### Finding the biaxial strain in its plane that gives ZrHfS4 (single layer) the mean nearest-neighbour distance we want

Suppose we want the mean nearest-neighbour distance of ZrHfS4 (single layer) to be 2.526 Å, give or take 0.001 Å. What biaxial strain in its plane is needed? Calculations with LDA, using Quantum ESPRESSO, will tell us. Runs are possible at -2, -1, 0, +1 and +2 %, and at no other settings in between or beyond these.

Our first calculation is at 0 %. The result is 2.520 Å. At the moment the value is too low. It helps to recall that stretching a crystal usually moves its atoms apart. Following this, we choose +1 %, and the result is 2.527 Å. That is close enough to the target of 2.526 Å, and we can stop. For the record, interpolation between the runs puts exactly 2.526 Å at about +0.86 %.